In this example we had 13 crystals of space group C2/m that contain oxygen and wanted to find one with a band gap of 5.99 eV, within 0.20 eV. We calculated the band gap with r2SCAN in GPAW, one candidate at a time. The structures used here came from an earlier relaxation with PBE. The table below lists the mean atomic mass of each candidate, which was already known before the search.

```
candidate	mean atomic mass (u)
Sr2HfSnO6	56.84
Si3SnO8	27.58
CuAgO2	50.85
Sr2SnPbO6	59.71
MgH4Cl2O2	14.58
HfCdO3	67.78
InCu7O4	51.97
In2Ge2O7	44.26
Y2HfTiO7	46.92
AlGaO3	28.94
Zr3GeO8	39.52
TlBiSeO	127.08
InAu7O4	129.80
```

Our choice was guided by earlier results for crystals of space group C2/m that contain oxygen. In those, a higher mean atomic mass had mostly come with a smaller band gap.

Our first calculation was for Y2HfTiO7, which gave 4.68 eV.

Since the value was too low, the next candidate needed a lower mean atomic mass. We took Si3SnO8 (27.58 u), which gave 3.92 eV.

Against the rule of thumb, Si3SnO8 took us further from the target. This showed that the mean atomic mass alone did not decide the result, and the search went on. Since the value was too low, the next candidate needed a lower mean atomic mass. We took MgH4Cl2O2 (14.58 u), which gave 6.03 eV.

Its result fell within the tolerance of the target, and we ended the search after three runs.